### Finding the strain along [100] under uniaxial stress at which La2Mn2Se2O3 (I4/mmm) reaches a given volume per atom

Consider La2Mn2Se2O3 (I4/mmm). Calculations with r2SCAN in the unnamed code are used to find the strain along [100] under uniaxial stress at which its volume per atom equals 17.849 Å³, to within 0.010 Å³. In this exercise the calculations can be carried out only at the settings -3, -2, -1 and 0 %, so the answer must be chosen from among these values.

Starting at 0 %, we find 17.973 Å³. At this stage the value is too high. It is known that stretching a crystal usually gives it more volume, and so the setting -1 % should bring the value closer to the target. The run gives 17.923 Å³.

That moved towards the target without reaching it, so the next run goes on to -2 % and yields 17.871 Å³. The value moved the right way, though not far enough. A run further on, at -3 %, gives 17.818 Å³. Both neighbouring settings, -3 % and -2 %, miss the target of 17.849 Å³, one from each side, and neither comes within the tolerance. We therefore take the closer, -2 %, with 17.871 Å³. A linear estimate between the two results suggests that the target would be met at about -2.4 %, a setting not among those available.

The runs discussed so far are gathered here, listed in the order in which they were performed.

| strain (%) | volume per atom (Å³) |
|---|---|
| 0 | 17.973 |
| -1 | 17.923 |
| -2 | 17.871 |
| -3 | 17.818 |